**Finding the pressure that gives H15C14SO (P-1) the wanted volume per atom**

At which pressure does the volume per atom of H15C14SO (P-1) reach 8.2 Å³, within 0.1 Å³? To answer this, we ran r2SCAN+D3(BJ) calculations in the unnamed code. Keep in mind that results exist only at 0, 1, 2 and 4 GPa.

At 0 GPa, the first result is 9.2 Å³. So far the result is too high. We know that pressure lowers the volume per atom, so the search moves to 2 GPa. That run gives 8.2 Å³. That result is within the tolerance, which ends the search.